Using GLLB-SC in GPAW 26.7.0, we search for the share of Mg replaced by Zn at which the band gap of MgTe (zinc blende) equals 2.070 eV to within 0.100 eV. The crystal structures used here had been relaxed beforehand with PBE. The only settings at which we can run the calculation are 0, 25, 50, 75 and 100 %.

The search opens with a run at 50 %, which gives 2.528 eV. We are above the target and need a second point to see which way to go. At 0 % the calculation gives 4.379 eV. The direction was wrong, so we move to the other side, to 100 %, and find 1.763 eV.

With the target enclosed by the runs at 50 % and 100 %, we choose 75 %, which lies between them, and the calculation gives 2.072 eV. That falls within the tolerance, so no further runs are needed, and the search is complete after four runs. Between the runs, interpolation puts the point of exactly 2.070 eV near 75.2 %.